**Finding the biaxial strain in the (0001) plane that gives WN (wurtzite) a chosen mean nearest-neighbour distance**

In this example we want to find the biaxial strain in the (0001) plane at which the mean nearest-neighbour distance of WN (wurtzite) comes to 1.9767 Å, within 0.0010 Å. We answer this with calculations using PBEsol in VASP. Only 0, +1.5, +3 and +4.5 % are available as settings for the runs, and any answer must be chosen from among them.

Our first calculation, at 0 %, yields 1.9912 Å. Since the first run sat at the edge of the available settings and its value was too high, all remaining candidates lie on one side. Of these, +1.5 % comes next, and it gives 1.9836 Å. The last two runs define a straight line that crosses the target at around +2.9 %. At +3 %, the closest setting to that, the result is 1.9773 Å. That result is close enough to the target, 1.9767 Å, and the search ends after three runs.

All the runs from this walk-through are gathered in the next table, listed from first to last.

\begin{tabular}{lr}
\hline
strain (\%) & mean nearest-neighbour distance (Å) \\
\hline
0 & 1.9912 \\
1.5 & 1.9836 \\
3 & 1.9773 \\
\hline
\end{tabular}